Runs with PBEsol in Quantum ESPRESSO are used to determine the strain along [100] under uniaxial stress at which AlGa2N3 (Immm) has a mean nearest-neighbour distance of 2.034 Å, within 0.002 Å. Calculations are available only at -3, -2, -1 and 0 %.

At 0 %, the first calculation gives 2.067 Å. At this stage the result is too high. It is known that stretching a crystal usually moves its atoms apart, so the search moved to -2 %, which gave 2.045 Å.

A straight line through the last two runs reaches the target at about -3.0 %. The nearest available setting is -3 %, which gives 2.035 Å. That is close enough to the target of 2.034 Å, and the search stops after three runs.